The question is which biaxial strain in its plane brings the minimum direct gap of ZrTiSeS3O2 (single layer) to 1.83 eV, within 0.03 eV. Calculations with HSE06 in VASP 6.6.1 answer it. The geometries are PBEsol-relaxed. The set of possible settings is limited to 0, +1, +2 and +4 %.

The first run, at 0 %, gives 1.62 eV.

The first setting lay at the edge of the range. The resulting value was too low. The search could only continue in one direction. It continued with +1 %. The value there is 1.75 eV.

Fitting a straight line to the last two points puts the target at about +1.6 %. The run at +2 %, the nearest option, gives 1.88 eV.

Settings +1 % and +2 % are neighbours. Their results enclose 1.83 eV. Neither is within the tolerance. The nearest result belongs to +2 %: 1.88 eV. A linear estimate gives about +1.6 %.